Step by step: choosing the biaxial strain in the (0001) plane for a wanted lattice thermal conductivity at 300 K in Al2O3 (R-3c)

In this example we wanted to know at which biaxial strain in the (0001) plane the lattice thermal conductivity at 300 K of Al2O3 (R-3c) reached 23.72 W/(m K), within 0.50 W/(m K). We answered this with PBEsol calculations in Quantum ESPRESSO. We could only run calculations at 0, +0.8, +1.6 and +2.4 %, so we limited the search to these settings.

As a starting point we chose 0 %. The result was 33.67 W/(m K). We had started at one end of the range, and the result there was already too high. Because no setting lay further out on that side, the search could only continue in the other direction. The next run used +0.8 % and returned 30.13 W/(m K). A straight line through the last two runs reached the target at about +2.25 %. The nearest setting available was +2.4 %, which gave 23.44 W/(m K). This was within the tolerance, so the search stopped here.